# Selecting from crystals of space group P4/mmm that contain cobalt by elastic constant C33

Which of 14 crystals of space group P4/mmm that contain cobalt has an elastic constant C33 of 217 GPa, within 3 GPa? We calculate the elastic constant C33 with MEAM in LAMMPS, one candidate at a time. Earlier calculations give the volume per atom of each candidate, as the following table lists.

| candidate | volume per atom (Å³) |
|---|---|
| MnCo7 | 11.12 |
| Fe7Co4Ni3 | 11.58 |
| Al5CoNi4 | 11.90 |
| MnFeCoNi5 | 11.29 |
| MnFeCo6 | 11.24 |
| Al3Co | 14.09 |
| Fe2Co3Ni5 | 11.32 |
| CrFe2CoNi8 | 11.20 |
| MnFe2Co9 | 11.28 |
| MnFe6Co | 11.73 |
| Mn4Co3Ni | 11.44 |
| Mn2FeCo9 | 11.22 |
| MnFe2CoNi8 | 11.24 |
| FeCo2Ni | 11.22 |

The choice of the next candidate follows a trend seen in earlier results for crystals of space group P4/mmm that contain cobalt: a larger volume per atom mostly comes with a lower elastic constant C33. We take Mn4Co3Ni first and obtain an elastic constant C33 of 195 GPa. The value lies below the target. We therefore choose MnCo7, with a smaller volume per atom of 11.12 Å³, and obtain 217 GPa. The result meets the target of 217 GPa, so this crystal is the one sought.